To find the biaxial strain in the (0001) plane at which NbW3S8 (P-6m2) has an in-plane stress of 4.690 GPa (within 0.500 GPa), I did a series of GFN1-xTB runs with tblite 0.8.0. We can run at -2.4, -1.2, +1.2 and +2.4 %, but not at anything in between or beyond those.

Starting at −1.2 %, I obtained −2.680 GPa.

Because more stretching needs more tensile stress, a value that is too low tells you which side of the range to search. I therefore went to +1.2 % and got 2.459 GPa.

A straight line through the last two runs reaches the target at about +2.2 %. The nearest available setting is +2.4 %, which gave 4.726 GPa.

That falls within the tolerance, so no further runs were needed.

In case it's useful, here is the full set of runs, in the order they were done.

```
strain (%)  in-plane stress (GPa)
−1.2                       −2.680
1.2                         2.459
2.4                         4.726
```